**Search over strain along [001] under uniaxial stress for a specified density of CaO (rock salt)**

We require the strain along [001] under uniaxial stress that brings the density of CaO (rock salt) to 3.450 g/cm³ (tolerance 0.005 g/cm³). Runs were made with UPET 0.3.1 at the PET-MAD-S 1.6+D3(BJ) level. Runs are limited to -1.5, 0, +1.5 and +3 %, and no intermediate settings are available.

A first calculation at 0 % yields 3.418 g/cm³. It is known that stretching a crystal usually lowers its density. As the present value is too low, the next run uses -1.5 %, which returns 3.451 g/cm³. This meets the target of 3.450 g/cm³ within tolerance. The search is complete after two runs. An interpolation between the results places an exact 3.450 g/cm³ at about -1.45 %.